## Screening crystals that contain sulfur by density

Calculations in VASP 6.6.1 with PBEsol give the density of one candidate at a time. The search covers 10 crystals that contain sulfur. The target is 7.84 g/cm³, within 0.10 g/cm³.

The mean atomic mass of each candidate is already known:

```
candidate	structure	mean atomic mass (u)
Ge2SnS3	P4/mmm	60
Hg2SeS	Cc	128
NaS	zinc blende	28
GaCuS2	Pmn2_1	49
Hg6Te2Se3S	P3m1	144
HfPbSO2	Pmm2	90
GePb2Se2S	Immm	113
Mg2PbSe2S	P-3m1	74
MoPbSO2	P4/mmm	73
InCdAsS	R3m	84
```

The choice is guided by earlier results. In crystals that contain sulfur, a higher mean atomic mass mostly comes with a higher density.

The first candidate is Ge2SnS3. Its density comes out at 4.82 g/cm³.

This falls short. A higher mean atomic mass should help, so GePb2Se2S is tried. Its mean atomic mass is 113 u, its result 7.39 g/cm³.

A straight line through the last two results puts the target at a mean atomic mass of about 122 u. Of those left, Hg2SeS comes nearest, at 128 u. It gives 7.81 g/cm³.

It meets the tolerance. This crystal is the answer, found after three runs.